To find the biaxial strain in the (001) plane at which the density of Ba2TaRuO6 (P4/mmm) comes to 7.595 g/cm³ (within 0.020 g/cm³), I ran SevenNet-0 calculations in SevenNet. Runs were only possible at 0, +1.2, +2.4 and +3.6 %, so the answer is limited to those points.

At 0 %, the first calculation comes out at 7.804 g/cm³. Here the physics helps: stretching a crystal usually lowers its density. With the current value too high, the search moves to +2.4 %, giving 7.582 g/cm³. That matches 7.595 g/cm³ within tolerance, so the search is done.